Finding the strain along [1-100] under uniaxial stress that gives InSbTe2Se (R3m) the wanted volume per atom

We look for the strain along [1-100] under uniaxial stress that gives InSbTe2Se (R3m) a volume per atom of 28.80 Å³, within 0.01 Å³. Each run is a PBE+D3(BJ) calculation in VASP 6.6.1. You can run the calculation at -1.5, -0.75, 0, +0.75 and +1.5 %, but at no other setting.

First we calculate at 0 %. This gives 28.93 Å³.

With −0.75 % we get 28.87 Å³. We chose this setting because the last value was too high and stretching a crystal usually gives it more volume.

We draw a straight line through the last two results. It meets the target at about −1.63 %. We run at −1.5 %, the closest setting we have, and get 28.80 Å³.

That meets the target of 28.80 Å³. No more runs are needed.